# The density of Mg3Zn5SeS7 (P3m1) as a function of biaxial strain in the (11-20) plane

Using PBEsol in VASP, we search for the biaxial strain in the (11-20) plane that gives Mg3Zn5SeS7 (P3m1) a density of 3.58 g/cm³, within 0.01 g/cm³. Calculations were possible only at -2, -1, 0, +1 and +2 %.

The search begins at +1 %, with a result of 3.47 g/cm³. The value so far is too low. Since stretching a crystal usually lowers its density, the next setting should lie on the side that corrects this, so we try 0 %, which gives 3.50 g/cm³. A linear estimate from the last two runs puts the target near -2.7 %, so we run at -2 %, the closest setting available, and get 3.58 g/cm³. The result at -2 %, 3.58 g/cm³, is close enough to 3.58 g/cm³, and the search ends after three runs.